Finding a target bulk modulus among crystals that contain silicon

The question is which of 11 crystals that contain silicon has a bulk modulus of 64.3 GPa, within 7.0 GPa. We calculate the bulk modulus one candidate at a time with MACE-MPA-0 in MACE 0.3.16. We already have the volume per atom of every candidate from earlier calculations. The table sums it up.

| candidate | volume per atom (Å³) |
|---|---|
| SiGeSn6O16 (Immm) | 11.566 |
| SiGeSn2 (Pmm2) | 28.024 |
| VMoSi (half-Heusler) | 16.386 |
| Si3GeC (R3m) | 16.702 |
| MgSiAs2 (R-3m) | 18.785 |
| PdPtSi2 (P2_1/m) | 14.977 |
| Mo10Si3Ge3 (Fmm2) | 14.588 |
| VFeSi2 (P2_1) | 11.983 |
| HfSi2 (Cmcm) | 16.120 |
| VW2Si6 (C2/m) | 13.304 |
| CoPd5Si2Ge (Pm) | 14.194 |

The choice is guided by earlier results for crystals that contain silicon, where a larger volume per atom usually came with a lower bulk modulus.

1. For the first candidate, VFeSi2, the bulk modulus is 159.3 GPa.
2. Above target, so on to MgSiAs2, where the volume per atom is larger (18.785 Å³). It gives 73.9 GPa.
3. Too high. Next is SiGeSn2, whose volume per atom is larger at 28.024 Å³, and it gives 51.2 GPa.

No hit this time. With a target of 64.3 GPa and the rule we searched by, the volume per atom we need lies between 18.785 Å³ and 28.024 Å³, and none of the untried candidates falls inside it. This is after three runs. The closest value on record is MgSiAs2's, 73.9 GPa.